Calculations with PBEsol in GPAW 26.7.0 were used to determine at which thickness of a film with (101) faces the density of states near the Fermi level of TiAu4 (I4/m) came to 0.517 states/eV per atom, within 0.010 states/eV per atom. These calculations were based on structures that had earlier been relaxed with r2SCAN. Runs could be performed only at 6.7, 10.1, 13.5 and 16.9 Å.

The first run, at 6.7 Å, gave 0.714 states/eV per atom. Since the first run was at the limit of the range and gave too high a value, every remaining candidate lay on one side of it. The following run used 13.5 Å and returned 0.557 states/eV per atom.

The change had been in the right direction but too small, so 16.9 Å was tried next and gave 0.514 states/eV per atom. This was within the tolerance, and the search ended there.